We searched 13 crystals that contain sodium for a band gap of 6.18 eV (tolerance 0.20 eV), calculating one candidate after another with HSE06@PBE in GPAW 26.7.0. All structures were relaxed with PBE before these calculations. Known values of the mean atomic mass for the candidates are as follows.

| candidate | mean atomic mass (u) |
|---|---|
| NaYF4 (R-3m) | 31 |
| NaCl (CsCl type) | 29 |
| KNa3Ta2Nb2O12 (P-4m2) | 42 |
| Na2PbO2 (C2/c) | 57 |
| BaNaPdH3 (P6_3/mmc) | 45 |
| NaAgPdH4 (P4/nmm) | 34 |
| Na6IBrO2 (P4/mmm) | 38 |
| NaLuSe2 (R-3m) | 89 |
| NaZnP2HO7 (P-1) | 22 |
| Na2NbSbO6 (R-3) | 36 |
| Na2Si2O5 (Ccc2) | 20 |
| NaReS4 (I4_1/amd) | 56 |
| CsNaI2 (P-3m1) | 102 |

Earlier results for crystals that contain sodium suggest that the band gap is mostly smaller where the mean atomic mass is higher, and the search uses this as a guide.

For KNa3Ta2Nb2O12, the first candidate, the band gap is 3.72 eV. The result is below the target, so we moved to Na2Si2O5, whose mean atomic mass is lower at 20 u. It gives 6.09 eV. That identifies the crystal sought, and no further candidates are needed.